We want the minimum direct gap of NaF (rock salt) at 8.08 eV, within 0.04 eV. Calculations with r2SCAN in VASP 6.6.1 tell us which pressure achieves this. We restrict the search to 0, 2, 4 and 8 GPa, since these are the only settings at which a run is possible.

We start with 4 GPa and obtain 7.78 eV.

Too low. With only one run we lack a direction, so we calculate at 8 GPa and find 8.08 eV.

This is within the tolerance, so the search stops here.